Screening crystals that contain silicon for a set density

Here we ask which of 10 crystals that contain silicon comes within 0.10 g/cm³ of a density of 6.15 g/cm³. Calculations with PET-MAD-S 1.6 in UPET 0.3.1 are run for one candidate after another. For every candidate, the mean atomic mass is known in advance and listed below.

| candidate | structure | mean atomic mass (u) |
|---|---|---|
| ZrTiSi2 | P2_1/m | 48.8 |
| Si2GeC | P3m1 | 35.2 |
| SiB6 | Pm-3m | 13.3 |
| Si3Ge2 | Cm | 45.9 |
| Si3Ge4Sn3 | R3m | 73.1 |
| MgSiN2 | P3m1 | 20.1 |
| Nb2SiN | P4/mmm | 57.0 |
| TaSiC2 | R-3m | 58.3 |
| Si4GePbN8 | R3m | 36.0 |
| Si2Sn3Pb3 | P3m1 | 129.2 |

Earlier results for crystals that contain silicon show that those with a higher mean atomic mass mostly have a higher density as well. We use this to guide the choice among the candidates.

The search opens with Si2Sn3Pb3, whose calculated density is 6.42 g/cm³. We are too high, which points to a crystal with a lower mean atomic mass. With 58.3 u, TaSiC2 fits, and it gives 9.83 g/cm³. Here the rule of thumb did not hold, since TaSiC2 moved the result away from the target. The mean atomic mass is only part of the picture, and the search continues. We are too high, which points to a crystal with a lower mean atomic mass. With 13.3 u, SiB6 fits, and it gives 2.23 g/cm³. Drawing a straight line through the last two results, we expect the target near a mean atomic mass of 36.5 u. The closest remaining candidate is Si4GePbN8, at 36.0 u, which gives 6.21 g/cm³. This is the crystal that meets the target, found after four runs.